Finding the biaxial strain in the (0001) plane that gives SiC (P6_3mc) a chosen effective hole mass

Using PBEsol in VASP, I searched for the biaxial strain in the (0001) plane at which SiC (P6_3mc) has an effective hole mass of 0.726 mₑ, within 0.002 mₑ. My runs can be set up at -2.4, -1.6, -0.8 and 0 % and nowhere else.

At 0 %, the first run gives 0.622 mₑ. The first run was at an extreme setting and gave a value that was too low. Only settings on one side of it remain, so I continued with −0.8 %, which gives 0.726 mₑ. That result lies close enough to the target of 0.726 mₑ, and the search stops after two runs.